To find which of 10 crystals of space group Pmm2 reached a mean nearest-neighbour distance of 2.053 Å, within 0.020 Å, candidates were calculated singly with PET-OMat-S in UPET 0.3.1. The table gives the mean atomic mass of each candidate, known in advance.

| candidate | mean atomic mass (u) |
|---|---|
| AlGa3As2P2 | 55.99 |
| Zr3Ta3Sb2 | 132.51 |
| YHfNbAl | 96.82 |
| In4As3P | 89.38 |
| Zr2TiWSi4 | 65.81 |
| YHf2Ta | 156.71 |
| HfSi5Ge2C4 | 42.68 |
| SiSn | 73.40 |
| ZrNbSiGe | 71.21 |
| Al6Co2NiCuPt2 | 66.01 |

Among crystals of space group Pmm2, a higher mean atomic mass had mostly gone together with a larger mean nearest-neighbour distance in earlier results. The search made use of this.

The search began with In4As3P, which gave 2.634 Å. With the result too high, the next pick was AlGa3As2P2, whose mean atomic mass was lower at 55.99 u. It gave 2.420 Å. Since the value was above the target, HfSi5Ge2C4 was tried next, with a lower mean atomic mass of 42.68 u. The result was 2.053 Å. That was close enough to 2.053 Å, so this crystal was the one the search had been looking for. It took three runs.